Matching a required elastic constant C44 within crystals of the Cu3Au type that contain ruthenium

The search covers 11 crystals of the Cu3Au type that contain ruthenium. Target: an elastic constant C44 of 152 GPa, tolerance 5 GPa. Each candidate is calculated separately with PBEsol in VASP. Formation energy for each candidate, from earlier calculations:

| candidate | formation energy (eV/atom) |
|---|---|
| TaRu3 | -0.173 |
| PtRu3 | 0.056 |
| NbRu3 | -0.124 |
| Ru3Sb | 0.293 |
| PdRu3 | 0.230 |
| VRu3 | -0.073 |
| Pd3Ru | 0.203 |
| GaRu3 | 0.165 |
| Pt3Ru | 0.062 |
| Ni3Ru | 0.153 |
| AgRu3 | 0.618 |

Among crystals of the Cu3Au type that contain ruthenium, formation energy and elastic constant C44 mostly move in opposite directions in earlier results: a higher formation energy goes with a lower elastic constant C44. The search uses this.

The first candidate is VRu3, with an elastic constant C44 of 200 GPa.

Since the value exceeds the target, Ni3Ru is chosen next for its higher formation energy of 0.153 eV/atom. Result: 152 GPa.

This crystal satisfies the requirement, so no further candidates are checked. Total: two runs.